# Target volume per atom in crystals that contain indium

Which of 10 crystals that contain indium has a volume per atom of 26.22 Å³, within 0.30 Å³? The volume per atom is calculated with PBE+D3(BJ) in GPAW, one candidate at a time. The following table gives the mean atomic mass, known in advance, for all candidates:

| candidate | structure | mean atomic mass (u) |
|---|---|---|
| Al4Ga2In2Te3Se5 | Pm | 78 |
| VInP2Cl2 | P-6m2 | 50 |
| InB2P3 | P-6m2 | 38 |
| GaInSeS | Cm | 74 |
| InP | zinc blende | 73 |
| In2SbP | P-4m2 | 96 |
| GaIn3TeSeS2 | P3m1 | 86 |
| Ga5In3Se8 | Cm | 83 |
| Ga5InAs6 | P3m1 | 76 |
| Ga5InTe5Se | Cm | 98 |

The choice is guided by earlier results. For crystals that contain indium, a higher mean atomic mass mostly means a larger volume per atom.

1. We start with Ga5InAs6, which gives 24.03 Å³.
2. Too low. Next comes GaIn3TeSeS2, whose mean atomic mass is higher at 86 u. Its result is 27.86 Å³.
3. The last two results, joined by a straight line, suggest a mean atomic mass of about 82 u. Next is Ga5In3Se8, whose mean atomic mass of 83 u comes nearest. It gives 26.32 Å³.

The result matches the target within the tolerance. The search ends with this crystal after three runs.